### Target lattice parameter c for VB2 (P6/mmm): a search over the pressure

To find the pressure for which the lattice parameter c of VB2 (P6/mmm) is 2.9467 Å (within 0.0030 Å), I ran a series of PBEsol calculations in VASP 6.6.1. Only 0, 5, 10 and 15 GPa can be used as settings.

A first run at 0 GPa results in 2.9882 Å. At this point the result was too high. It is known that pressure usually shortens the lattice parameters, so the next run used 10 GPa and gave 2.9484 Å. That is close enough to the target of 2.9467 Å, and no further runs were needed.